# The share of Pt replaced by Ir at which Pt5SiSb (P4/mmm) reaches the wanted lattice parameter c

The lattice parameter c of Pt5SiSb (P4/mmm) should come to 7.2756 Å, within 0.0070 Å. I searched for the share of Pt replaced by Ir that does this, using PET-OMat-S in UPET 0.3.1. Keep in mind that the settings are limited to 0, 5, 10 and 20 %.

The first run, at 20 %, gave 7.1314 Å. My first run was at an end of the range. The value came out too low. That leaves settings on one side only, so I moved to 5 %. It gives 7.2426 Å. Drawing a straight line through the last two points gives about 0.5 %. The closest I could run was 0 %, which gave 7.2767 Å. This lies within the tolerance of the target. The search took three runs.